To find the crystal among 16 crystals that contain magnesium whose longitudinal speed of sound is 6.2 km/s, within 0.2 km/s, the candidates were calculated one by one with the unnamed plane-wave code at the r2SCAN level.

The table below gives the volume per atom for each candidate, taken from earlier calculations.

| candidate | structure | volume per atom (Å³) |
|---|---|---|
| Mg2SiSnO6 | R3 | 9.95 |
| MgCo2O4 | Pmmn | 9.47 |
| Mg6TeSe5 | C2/m | 21.47 |
| MgCd3Se2S2 | P3m1 | 26.40 |
| MgSn3C4N8 | R-3m | 14.71 |
| ThMg2 | cubic Laves | 26.06 |
| NaMgF3 | Cmcm | 10.90 |
| Mg2TeSe | R3m | 29.89 |
| CaMg2Hg3O6 | C2/m | 14.51 |
| NaMgSb | P4/nmm | 27.42 |
| MgZr2As3Cl | P4/mmm | 22.19 |
| RbMgBi | P4/nmm | 36.00 |
| Mg2SiSnN4 | I-4 | 12.18 |
| MgCdSe2 | P-4m2 | 27.52 |
| Mg6TeSe5 | P3m1 | 27.45 |
| MgGa2O4 | R3m | 10.24 |

The choice of candidates was guided by earlier results for crystals that contain magnesium, which show that those with a larger volume per atom mostly have a lower longitudinal speed of sound.

Starting with MgCdSe2, the longitudinal speed of sound comes out as 4.0 km/s. Because the last result is too low, CaMg2Hg3O6 was taken next, as its volume per atom of 14.51 Å³ is smaller, and the calculation gives 4.1 km/s. This is too low, so the next candidate should have a smaller volume per atom: MgCo2O4, with a volume per atom of 9.47 Å³, which gives 7.0 km/s. A straight line through the last two results puts the target at a volume per atom of about 10.86 Å³. Of the remaining candidates, NaMgF3 comes closest with 10.90 Å³, and it gives 6.2 km/s. Since this result lies within the tolerance, this crystal is the one being looked for, and the search was complete after four runs.